Selecting from films that contain germanium by their electron affinities

The aim of this search is to find which of 9 films that contain germanium has an electron affinity of 4.65 eV, within 0.04 eV. The electron affinity is calculated with r2SCAN in VASP 6.6.1 for one candidate at a time. For each candidate, the mean nearest-neighbour distance is already known from earlier calculations. These values are listed below.

| candidate | crystal structure | film | mean nearest-neighbour distance (Å) |
|---|---|---|---|
| MgGeN2(11-20) | R3m | 4.8 Å | 1.835 |
| GeSnO4(100) | I-4m2 | 3.9 Å | 1.860 |
| GeSn2N4(010) | P2_1/m | 5.0 Å | 1.895 |
| Si6GeC(010) | Cm | 7.3 Å | 2.102 |
| GeSnTe2(010) | Cm | 10.7 Å | 2.796 |
| Mg2Ge(111) | antifluorite | 3.7 Å | 2.705 |
| VGe2B(11-20) | P3m1 | 7.2 Å | 2.112 |
| MgGeP2(110) | I-42d | 4.1 Å | 2.273 |
| Si3Ge2C(11-20) | P3m1 | 3.6 Å | 2.066 |

Among films that contain germanium, earlier results show that those with a larger mean nearest-neighbour distance mostly have a smaller electron affinity. This trend guided the choice of candidates. The first candidate is GeSnO4(100), and its electron affinity comes out as 5.13 eV. As this is above the target, the next candidate is Si6GeC(010), whose mean nearest-neighbour distance of 2.102 Å is larger. Its calculation yields 4.99 eV. A linear estimate from the two most recent results places the target near a mean nearest-neighbour distance of 2.690 Å. Among the crystals left, Mg2Ge(111), with 2.705 Å, is closest and yields 2.54 eV. A straight line through the last two results puts the target at a mean nearest-neighbour distance of about 2.186 Å. Of the remaining candidates, VGe2B(11-20) comes nearest, with 2.112 Å, and it gives 4.67 eV. This value meets the target within the tolerance, so this crystal is the one being looked for.